**Screening crystals that contain iron by net spin moment per atom**

The aim is to find, among 11 crystals that contain iron, one with a net spin moment per atom of 2.26 μB, within 0.08 μB. Candidates are calculated one by one with PBE in SIESTA 5.4.2. The crystal structures were relaxed beforehand with PBEsol.

Earlier calculations provide these densities of states near the Fermi level for the candidates:

```
candidate    structure  DOS within 0.2 eV of the Fermi level (states/eV per atom)
Fe2CoO3         I4/mmm                                                      0.731
Fe2Co3Pt3         P4mm                                                      0.779
Fe2RuBiO6           R3                                                      0.500
MnFe5Co2Ni2     P4/mmm                                                      1.121
Fe7Ni             Cmmm                                                      0.889
VFe2N3            P3m1                                                      0.659
BaLaFe2O6          R32                                                      0.324
Fe2CoRh           Cmmm                                                      0.869
Fe2NiRu         P4/mmm                                                      1.313
FeNiB2            Imma                                                      0.401
Fe2Co3Ni3        P-4m2                                                      0.739
```

In earlier results for crystals that contain iron, those with a higher density of states near the Fermi level mostly have a larger net spin moment per atom. The choice of candidate follows this trend. The first run, on BaLaFe2O6, yields 0.68 μB. Below the target. Next is Fe7Ni, whose density of states near the Fermi level is higher at 0.889 states/eV per atom, giving 2.24 μB. With this result, the crystal sought is found after two runs.